Selecting from sheets that contain tin by their band gaps

The search concerns 16 sheets that contain tin, and the goal is a band gap of 1.40 eV, within 0.20 eV. With r2SCAN+D3(BJ) in the unnamed code, the candidates are calculated one at a time.

For every candidate the mean nearest-neighbour distance is already known from earlier calculations. The table below collects these values.

| candidate | form | mean nearest-neighbour distance (Å) |
|---|---|---|
| CdSn5O6 | single layer | 2.1568 |
| Sn2AsPCl2 | 3 layers | 2.4061 |
| GeSnS4 | 2 layers | 2.2597 |
| Sn2O3 | 2 layers | 2.0711 |
| Sn4Te3Se2S3 | single layer | 2.6886 |
| ZnSn3O4 | 3 layers | 2.0728 |
| SnF4 | single layer | 1.9416 |
| ZrSnTe4 | single layer | 2.9153 |
| BaSnF4 | 2 layers | 2.3173 |
| Hf3SnSe2S6 | 2 layers | 2.5656 |
| Sn4Se5S3 | 3 layers | 2.6345 |
| Sn3Se5S | single layer | 2.6643 |
| ZrHfSn2S8 | 2 layers | 2.5404 |
| NbSnS4 | 4 layers | 2.4816 |
| FeSn2C6N6 | single layer | 1.3433 |
| Sn3TeSe8 | single layer | 2.7230 |

In the search that follows, one guide is the trend seen earlier for sheets that contain tin: where the mean nearest-neighbour distance is larger, the band gap is mostly smaller. For Sn2O3, the first candidate, the calculation gives 2.01 eV. Above the target as it is, this result calls for a crystal with a larger mean nearest-neighbour distance. The choice falls on GeSnS4, with 2.2597 Å, which gives 1.59 eV. Since this falls within the tolerance, the search is complete and this crystal is the answer.